At which strain along [100] under uniaxial stress does the mean nearest-neighbour distance of Na2TaBiO6 (P4/mmm) come to 2.1770 Å, within 0.0006 Å? This is determined with MACE-MPA-0 in MACE 0.3.16. No settings other than -2, -1, 0, +1 and +2 % were considered in the runs.

A first run at 0 % gives 2.1755 Å. It is known that stretching a crystal usually moves its atoms apart. As the current value is too low, +1 % is run next and gives 2.1771 Å. The target is thus met within the tolerance after two runs.